Setting the share of In replaced by Zn to match a wanted density of states near the Fermi level for MgIn (Amm2)

We want to find the share of In replaced by Zn at which MgIn (Amm2) has a density of states near the Fermi level of 0.325 states/eV per atom, give or take 0.006 states/eV per atom. The runs use PBEsol in the unnamed code. Before these calculations, the crystal structures had been relaxed with r2SCAN. Calculations are possible at 0, 33.3, 50, 83.3 and 100 %, and at no other settings.

The first run, at 0 %, gives 0.436 states/eV per atom.

With the first run at the end of the range already too high, every remaining candidate lies on one side. The workflow picks 50 % and obtains 0.356 states/eV per atom.

From the last two runs, a linear estimate lands at about 69 %. The closest setting we have is 83.3 %. There the value is 0.325 states/eV per atom.

The result falls within the tolerance, which completes the search.

The runs described above are collected below in the order they were made.

| share replaced (%) | DOS within 0.4 eV of the Fermi level (states/eV per atom) |
|---|---|
| 0 | 0.436 |
| 50 | 0.356 |
| 83.3 | 0.325 |